Target ionisation energy: 4.832 eV, within 0.060 eV. Candidates: 11 films that contain germanium. Calculated one by one, optB86b-vdW, VASP 6.6.1. Crystal structures: relaxed with PBEsol first. The values here were calculated on those.

Band gap of the candidates, from earlier calculations:

```
candidate,crystal structure,film,band gap (eV)
SiGe3(010),Imm2,"19.6 Å, H-capped",0.18
Ge2TeS(11-20),R3m,6.0 Å,0.52
Mg3Ge2O5(001),–,"10 Å, Ge at the surface",1.81
Si2Ge3Sn(100),I-4m2,"6.1 Å, H-capped",1.03
SnGeSiC(11-20),R3m,3.7 Å,0.84
Ge2SiN4(010),P2_1/m,7.6 Å,0.93
GeSe2(110),I-42d,10.2 Å,1.39
GeSnTe2(010),Cm,8.6 Å,0.45
GeTe(11-20),R3m,22.9 Å,0.44
SiGeSn2(11-20),R3m,"6.4 Å, H-capped",1.20
SiGeSn(11-20),P3m1,"8.3 Å, H-capped",1.01
```

Earlier results on films that contain germanium: band gap and ionisation energy mostly rise together. A larger band gap usually means a higher ionisation energy. This guides which candidate to try.

Began with GeTe(11-20), which gives 4.760 eV.

Too low a result points to a larger band gap, and GeSnTe2(010), at 0.45 eV, is calculated next, yielding 4.596 eV.

GeSnTe2(010) moved away from the target, against the rule of thumb. So band gap is not all that counts. Search continues. Under target, so larger band gap next. Candidate Ge2TeS(11-20), band gap 0.52 eV. Result: 4.851 eV.

Ge2TeS(11-20) meets the target with 4.851 eV. Done after three runs.